For Si4GeC3 (P-43m), the maximum zone-centre phonon frequency without LO shift depends on biaxial strain in the (001) plane. The aim is a value of 701.5 cm⁻¹, within 1.0 cm⁻¹. The calculations are done with PET-MAD-S 1.6 in UPET. The settings at which a calculation may be performed are restricted to -1.6, -0.8, 0, +0.8 and +1.6 %.

The search begins at -1.6 %. There the value is 721.8 cm⁻¹. The first run used a setting at one end of the range. Its result was too high. Only settings on one side remain. The next run uses -0.8 %. It gives 712.9 cm⁻¹. A linear estimate puts the target near +0.22 %. The nearest setting available is 0 %. There the result is 703.9 cm⁻¹. Progress, but not enough. The next run goes further, to +0.8 %. The result is 698.7 cm⁻¹. Result: no setting fits. The neighbours 0 % and +0.8 % straddle the target of 701.5 cm⁻¹. Both miss it by more than the tolerance. The closer value is 703.9 cm⁻¹, for 0 %. A straight line between the two results reaches the target at about +0.37 %.